Candidate crystals that contain chlorine for a prescribed mean nearest-neighbour distance

Which of 13 crystals that contain chlorine has a mean nearest-neighbour distance of 2.5480 Å, within 0.0200 Å? Calculations with r2SCAN in GPAW are run for one candidate at a time.

For each candidate the mean atomic mass is known in advance, as listed below.

| candidate | structure | mean atomic mass (u) |
|---|---|---|
| Cs2RbBiCl6 | Fm-3m | 77 |
| LiScAg2Cl6 | Fm-3m | 48 |
| PbBrCl | P4/nmm | 108 |
| Li6MnCl8 | Fm-3m | 25 |
| VCuCl2F | P2/m | 41 |
| SrCaPCl | P4/mmm | 49 |
| CsPbCl3 | cubic perovskite | 89 |
| Rb2SnCl6 | Fm-3m | 56 |
| Cs3ScCl6 | Fm-3m | 66 |
| CdSnPbCl6 | P312 | 72 |
| Y3CCl5 | P-62m | 51 |
| NaCuCl2 | R-3m | 39 |
| Li2PtCl6 | Fm-3m | 47 |

Earlier work on crystals that contain chlorine links the mean atomic mass to the mean nearest-neighbour distance. Where the mean atomic mass is higher, the mean nearest-neighbour distance is mostly larger as well. This guides the selection.

Cs3ScCl6 is calculated first. The result is 2.8715 Å. Too high a value calls for a lower mean atomic mass. The candidate NaCuCl2, with 39 u, is calculated next and gives 2.6233 Å. Drawing a straight line through the two latest results gives a mean atomic mass of roughly 31 u. Among those left, Li6MnCl8 lies nearest, at 25 u. It yields 2.5520 Å. With this result the sought crystal is found. The search is complete.